Using PBE in VASP, I searched for the pressure that brings the change in volume per atom of BaSrHf2O6 (P4/mmm) to −4.151 %, within 0.200 %. The available settings are 2.5, 5, 7.5 and 10 GPa. No runs are possible between or beyond these values.

The first run, at 5 GPa, gave −2.878 %. The value is too high, and one run alone does not show the direction. A second run at 10 GPa gave −5.365 %. Following a straight line through the last two runs leads to about 7.6 GPa. The nearest available setting, 7.5 GPa, gave −4.164 %. Since this lies within the tolerance, no further runs were needed. The search took three runs in total.